Which of 10 crystals of space group P3m1 that contain selenium has a formation energy of -0.30 eV/atom, within 0.04 eV/atom? The formation energy is calculated for one candidate at a time with rev-vdW-DF2 in VASP. Known values of mean atomic mass for all candidates:

```
candidate    mean atomic mass (u)
Re2W2Te7Se                 142.69
Ti3WSe7S                    76.02
TaWSe2S2                    97.81
Sb4SeS                      99.68
Zr3MoTe4Se4                 99.66
W3MoTe4Se4                 122.81
W2Te2SeS                   122.32
TiPbSeC                     86.51
ZrSn2SeS5                   63.10
WMoTe2SeS                  107.67
```

Earlier results for crystals of space group P3m1 that contain selenium show that those with a higher mean atomic mass mostly also have a higher formation energy. This guides the choice of candidates.

1. For TaWSe2S2, the first candidate, the result is -0.86 eV/atom.
2. With the value below the target, Re2W2Te7Se is tried next for its higher mean atomic mass of 142.69 u. The result is 0.04 eV/atom.
3. The last two results, joined by a straight line, point to a mean atomic mass of about 125.74 u. Taking W3MoTe4Se4 (122.81 u), the closest remaining, gives -0.31 eV/atom.

Since the result falls within the tolerance of the target, this crystal is the answer and the search ends.